This entry records a search among 15 crystals of three elements for one with a minimum direct gap of 4.077 eV, within 0.200 eV. Candidates are calculated one after another with G0W0@PBEsol, using VASP. The crystal structures were relaxed beforehand with PBEsol.

Known values of mean atomic mass for the candidates are as follows.

| candidate | mean atomic mass (u) |
|---|---|
| CaZnO2 (P3m1) | 34.36 |
| KMgF3 (cubic perovskite) | 24.08 |
| CdZnS2 (P-4m2) | 60.48 |
| KNbO3 (Amm2) | 36.00 |
| ScNbO4 (P-4m2) | 33.64 |
| LiTaO3 (R3c) | 47.18 |
| Al4SbAs3 (P-43m) | 56.81 |
| CdSnO3 (R32) | 55.82 |
| Ca2PCl (P3m1) | 36.65 |
| TiPtSi (half-Heusler) | 90.34 |
| YClO (P4/nmm) | 46.79 |
| NaYSe2 (R-3m) | 67.46 |
| AlGa2As3 (I-4m2) | 65.20 |
| MgZnO2 (R-3m) | 30.42 |
| YOF (R-3m) | 41.30 |

For crystals of three elements, previous results suggest that the minimum direct gap is mostly smaller when the mean atomic mass is higher, and the candidates are chosen with this in mind.

MgZnO2 is tried first and gives 4.963 eV.

The value is above the target. The next candidate has a higher mean atomic mass: KNbO3, at 36.00 u, which gives 4.177 eV.

The search is complete after two runs, as this is the crystal sought.